**Finding the share of S replaced by Br that gives Zn2GaCuS4 (I-42m) the lattice parameter a we want**

Our task is to find the share of S replaced by Br at which Zn2GaCuS4 (I-42m) has a lattice parameter a of 5.3435 Å, within 0.0060 Å. We shall do this by running LDA calculations in CP2K. Each calculation has to use one of the settings listed here: 0, 6.25, 12.5 and 25 %.

A first run at 25 % returns 5.4035 Å. Our first run sat at one end of the range of settings, and the value it gave was too high. The only way forward is towards the other end, so we try 12.5 % next and obtain 5.3420 Å. This lies within the tolerance, so the search is finished after two runs. If we interpolate between runs, the value would be exactly 5.3435 Å at roughly 12.80 %.